Which of 11 films with (11-20) faces has an electron affinity of 2.68 eV, within 0.07 eV? We calculated the electron affinity with PBEsol in VASP, one candidate at a time. Earlier calculations provide the band gap for all candidates. The table lists them.

| candidate | crystal structure | film | band gap (eV) |
|---|---|---|---|
| GaIn4Sb3As2(11-20) | R3m | 6.7 Å | 0.19 |
| Ca2IN(11-20) | R-3m | 3.8 Å | 1.44 |
| GaBP2(11-20) | R3m | 3.5 Å | 1.51 |
| GaTlAsP(11-20) | P3m1 | 10.2 Å | 0.61 |
| AlN(11-20) | wurtzite | 9.3 Å | 3.01 |
| LiNbO2(11-20) | P6_3/mmc | 7.2 Å | 0.35 |
| InBSbN(11-20) | R3m | 3.6 Å | 1.33 |
| AlGa2P2N(11-20) | P3m1 | 7.3 Å | 1.36 |
| YAlO3(11-20) | P3m1 | 9.9 Å | 3.32 |
| TaSi2C3(11-20) | P3m1 | 6.3 Å | 0.22 |
| AlInTeC(11-20) | R3m | 7.1 Å | 0.42 |

Earlier results for films with (11-20) faces show that those with a larger band gap mostly have a smaller electron affinity. We used this to guide the choice.

1. The first calculation, for GaTlAsP(11-20), gives 4.27 eV.
2. To lower the result, we chose AlN(11-20), whose band gap is larger (3.01 eV). This gives 2.89 eV.
3. The result exceeds the target. YAlO3(11-20), with its larger band gap of 3.32 eV, gives 2.62 eV.

It is therefore the crystal we were looking for. The search took three runs.